### Finding the pressure that gives Na2O (antifluorite) the volume per atom we want

We want to find the pressure at which Na2O (antifluorite) has a volume per atom of 12.23 Å³, give or take 0.10 Å³. To get there, we run PET-OMAD-S in UPET 0.3.1. Keep in mind that the choices are 0, 5, 10 and 15 GPa. We can't do a run at any other setting.

Our first run is at 0 GPa, and it comes out at 14.17 Å³. The value so far is too high, and we know that pressure lowers the volume per atom. That points us to 10 GPa, which gives 12.18 Å³. This is close enough to 12.23 Å³, within the tolerance, so the search is done after two runs.